At which biaxial strain in the (001) plane does the mean nearest-neighbour distance of ZrTiSn2O6 (Amm2) reach 1.9848 Å, within 0.0006 Å? Calculations with PBE in VASP 6.6.1 are used to answer this. Calculations are available at -1.5, -0.75, 0, +0.75 and +1.5 % and at no other settings.

Starting at 0 % gives a value of 1.9783 Å.

With the current result too low, the next step follows from the fact that stretching a crystal usually moves its atoms apart. That step is +1.5 %, and its value is 1.9844 Å. With 1.9844 Å at +1.5 %, the target of 1.9848 Å is reached within the tolerance. The search took two runs.